This entry seeks the strain along [010] under uniaxial stress at which Na2SeO4 (Cmcm) has a uniaxial stress of -0.97 GPa. A deviation of 0.10 GPa is accepted. The runs use PBEsol in VASP. Runs are available only at the following settings: -1.5, -0.75, +0.75 and +1.5 %.

At +0.75 % the result is 0.46 GPa. It is known that more stretching needs more tensile stress. The value reached so far is too high. The next run therefore uses -0.75 %. Its result is -0.49 GPa.

A straight line through the last two runs reaches the target at about -1.51 %. The nearest available setting is -1.5 %. It gives -1.00 GPa. The result at -1.5 % is -1.00 GPa. This satisfies the target of -0.97 GPa. The search took three runs.